# Adjusting the strain along [0001] under uniaxial stress to obtain a given volume per atom in HfN (NiAs type)

The aim here is to find the strain along [0001] under uniaxial stress that gives HfN (NiAs type) a volume per atom of 11.528 Å³ within 0.009 Å³. All calculations were done with HSE06 in the unnamed code. Only -2.25, -1.5, -0.75 and 0 % can be used as settings.

The first run, at 0 %, gives 11.581 Å³. I found the value to be too high. As stretching a crystal usually gives it more volume, the next setting to try was -1.5 %, and it gave 11.466 Å³. A linear estimate from the last two points gives about -0.69 %, so I chose the nearest available setting, -0.75 %. This yields 11.524 Å³. That is close enough to the target of 11.528 Å³, and no further runs were needed.

Below, each run mentioned in the text appears in the order in which I performed it.

| strain (%) | volume per atom (Å³) |
|---|---|
| 0 | 11.581 |
| -1.5 | 11.466 |
| -0.75 | 11.524 |